Finding a crystal with the right effective hole mass among crystals of space group P4mm

We want to find, among 10 crystals of space group P4mm, a crystal with an effective hole mass of 1.18 mₑ, allowing 0.03 mₑ either way. The effective hole mass is calculated for one candidate after another with r2SCAN in GPAW. Here is the band gap for each candidate, as found in earlier calculations.

\begin{tabular}{lr}
\hline
candidate & band gap (eV) \\
\hline
SnPbCl2F2 & 2.889 \\
SnPbI2F2 & 2.072 \\
ZrTiGe2O6 & 1.716 \\
YScAl2N4 & 0.642 \\
PbTiO3 & 2.111 \\
ScAl2InN4 & 1.007 \\
PbZrO3 & 2.561 \\
YScIn2N4 & 1.012 \\
NaTi2BiO6 & 2.799 \\
Na2Cu2TeSe & 0.724 \\
\hline
\end{tabular}

For crystals of space group P4mm, earlier results suggest that a larger band gap usually goes with a larger effective hole mass. This helps us decide which candidate to try.

1. To begin, we take YScAl2N4, which gives 0.39 mₑ.
2. To bring the value up toward the target, we try SnPbCl2F2, with a larger band gap of 2.889 eV. The result is 1.16 mₑ.

This crystal matches the target closely enough, and the search is complete.